**The minimum direct gap of crystals of four elements and the search for a given value**

Using HSE06 in the unnamed code, I calculated the minimum direct gap for one candidate at a time, to find which of 8 crystals of four elements reaches 6.06 eV within 0.20 eV. For the structures themselves, I relied on an earlier relaxation with r2SCAN.

Each candidate's mean atomic mass, known in advance, is given below:

```
candidate	mean atomic mass (u)
MgSnAsP (I2_12_12_1)	62.2
GaCuHg2S4 (I-4)	82.8
SiGeSn2O8 (Cmmm)	38.8
HfZn2SiO6 (R3)	43.3
LaYAl2O6 (R32)	37.8
Ba2TiSnO6 (P4mm)	53.7
ZnAg2GeTe4 (I-4)	108.0
KScSn2O6 (P4/mmm)	41.7
```

In earlier results for crystals of four elements, the mean atomic masses and minimum direct gaps mostly move in opposite directions, a higher mean atomic mass going with a smaller minimum direct gap. I used this when choosing among the candidates. The first candidate was GaCuHg2S4, for which the minimum direct gap came out as 0.98 eV. The result being too low, the next candidate was LaYAl2O6, which has a lower mean atomic mass (37.8 u). It gave 6.19 eV. This is the crystal I was looking for, so the search ends here.